## Be4CdTe5 (I-4m2): strain along [001] under uniaxial stress required for a given transverse strain

For Be4CdTe5 (I-4m2), which strain along [001] under uniaxial stress gives a transverse strain of 0.59 % within 0.05 %? Calculations with PET-OMat-S in UPET decide. Only the settings -1.6, -0.8, +0.8 and +1.6 % are available for calculation.

Run 1 (+1.6 %): -0.46 %. The value is too low. Given that a crystal that is stretched in one direction usually shrinks across it, the appropriate next setting is -0.8 %. The run with -0.8 % gives 0.29 %.

Estimate (straight line, last two runs): -1.76 %. Available setting closest to it: -1.6 %, with 0.56 %. 0.56 % at -1.6 % is within the tolerance. Search finished after three runs.

All runs described above are listed below in the order in which they were made.

| strain (%) | transverse strain (%) |
|---|---|
| 1.6 | -0.46 |
| -0.8 | 0.29 |
| -1.6 | 0.56 |